# A chosen transverse speed of sound sought among crystals of space group R3m

A crystal with a transverse speed of sound of 2.39 km/s, within 0.10 km/s, was sought among 10 crystals of space group R3m. The transverse speed of sound was calculated for one candidate after another with PBEsol in Quantum ESPRESSO.

The candidates are listed below together with their mean atomic mass, known from before.

```
candidate    mean atomic mass (u)
ZnAlAsSe                       62
Sc2ZnO4                        31
GeSe                           76
GeSiC2                         31
ZnAlAsS                        50
GaAlAs2                        62
Sc2AlInN4                      36
Li2Ag2BrCl3                    52
ZnBeTeSe                       70
HgCdTe2                       142
```

Among crystals of space group R3m, earlier results indicate that the transverse speed of sound is mostly lower where the mean atomic mass is higher. This served as a guide in the search.

For Sc2AlInN4, the first candidate, the transverse speed of sound came out as 4.94 km/s. The result exceeded the target, and GeSe, whose mean atomic mass was 76 u, was chosen for its higher mean atomic mass. It gave 2.46 km/s. This agrees with the target of 2.39 km/s within the tolerance, and the search was concluded with this crystal. In total, two runs were made.